This page records a search for the biaxial strain in the (0001) plane that brings the minimum direct gap of Mo4Se7S (P3m1) to 1.601 eV (tolerance 0.009 eV), using HSE06@PBE in GPAW. Before these calculations, the structures had been relaxed with PBE+D3(BJ). I have -0.5, 0, +0.5 and +1 % to choose from when setting up runs, and nothing in between.

I began with +0.5 % and got 1.547 eV.

Since the result is too low and I could not yet tell which way to move, I tried 0 %: 1.607 eV.

This meets the target of 1.601 eV within the tolerance, and I stopped after two runs.